Picking a crystal by its minimum direct gap from crystals that contain tantalum

Our task is to find, among 13 crystals that contain tantalum, a crystal whose minimum direct gap is 2.4 eV, within 0.1 eV. We use LDA in GPAW and calculate one candidate after another. Keep in mind that the structures were first relaxed with PBE, and only then were the values calculated with another method.

Before we start, the table shows the known mean atomic mass of every candidate.

<table>
<tr><th>candidate</th><th>structure</th><th>mean atomic mass (u)</th></tr>
<tr><td>LuYTa2O8</td><td>P2</td><td>62.8</td></tr>
<tr><td>Cs4TaBiCl12</td><td>P-3m1</td><td>74.8</td></tr>
<tr><td>Ta3NbO10</td><td>Pm</td><td>56.8</td></tr>
<tr><td>TaAlO4</td><td>I4_1/a</td><td>45.3</td></tr>
<tr><td>LiTaO3</td><td>R3c</td><td>47.2</td></tr>
<tr><td>LiTaO3</td><td>Pnma</td><td>47.2</td></tr>
<tr><td>RbLiTa2O6</td><td>R3m</td><td>55.0</td></tr>
<tr><td>TaNO</td><td>P2_1/c</td><td>70.3</td></tr>
<tr><td>Ta2O5</td><td>I4/mmm</td><td>63.1</td></tr>
<tr><td>Ba2TaBiO6</td><td>Pmm2</td><td>76.1</td></tr>
<tr><td>LiTaO3</td><td>P4/mbm</td><td>47.2</td></tr>
<tr><td>TaNb3N4</td><td>Pmm2</td><td>64.5</td></tr>
<tr><td>TaFeSb</td><td>half-Heusler</td><td>119.5</td></tr>
</table>

For crystals that contain tantalum, a higher mean atomic mass mostly goes with a smaller minimum direct gap, as earlier results show. That helps us decide which candidate to try. For LiTaO3 (P4/mbm), the first one we try, the minimum direct gap is 2.6 eV. Since the result is too high, the next candidate should have a higher mean atomic mass. We take RbLiTa2O6 (55.0 u) and get 2.6 eV. The value is above the target. We move to a higher mean atomic mass and pick Ta3NbO10, with 56.8 u, which gives 2.4 eV. We have found our crystal, so the search is finished.